Target: minimum direct gap = 1.1 eV ± 0.1 eV. Candidates: 17 crystals that contain aluminium. Method: WC in FLEUR, one candidate per run. The atomic positions and cell shapes come from an earlier relaxation with LDA. For every candidate the mean atomic mass is available in advance:

| candidate | mean atomic mass (u) |
|---|---|
| GaAlSb2 (P-4m2) | 85 |
| Al3BN4 (P-43m) | 18 |
| Al2CS (P3m1) | 25 |
| AlIn2Sb3 (P3m1) | 104 |
| Al3AsP2 (P3m1) | 36 |
| ScAl3N4 (P-43m) | 23 |
| AlCuO2 (P6_3/mmc) | 31 |
| AlGa5N6 (P3m1) | 38 |
| InAlN2 (R-3m) | 42 |
| GaAlN2 (P-4m2) | 31 |
| AlGaIn2O6 (P-6m2) | 42 |
| GaAlAs2 (P-4m2) | 62 |
| La2AlGaO6 (R-3) | 47 |
| ScAlInN3 (C2/m) | 38 |
| TaMnAlCo (F-43m) | 80 |
| ScAlInN3 (P3m1) | 38 |
| Al4AsP3 (Pmm2) | 34 |

Among crystals that contain aluminium, a higher mean atomic mass has in earlier results mostly gone with a smaller minimum direct gap. The choice of candidates follows this rule.

The first candidate is Al4AsP3, with a minimum direct gap of 1.3 eV. Since the value lies above the target, AlGa5N6 is chosen for its higher mean atomic mass of 38 u. It yields 2.3 eV. Deviation: the result for AlGa5N6 lies further from the target, although its mean atomic mass suggested otherwise. The mean atomic mass is not decisive by itself. The search is continued. Since the value lies above the target, GaAlAs2 is chosen for its higher mean atomic mass of 62 u. It yields 1.1 eV. With this result the crystal matches the target of 1.1 eV within the tolerance, and the search stops.